At what biaxial strain in the (0001) plane does the band gap of WMoTe3S (P3m1) reach 0.38 eV, within 0.02 eV? Calculations with LDA in FLEUR answer this. Before these calculations, each structure was relaxed with rev-vdW-DF2. The available settings are -2, -1, 0 and +2 %. No others can be computed.

Start at 0 %. This gives 0.22 eV.

This is too low. With a single run the direction is unknown, so we test −2 % and get 0.44 eV.

A straight line through the last two runs reaches the target near −1.5 %. The nearest available setting is −1 %, which gives 0.37 eV.

This meets the target, 0.38 eV, within the tolerance. The search took three runs.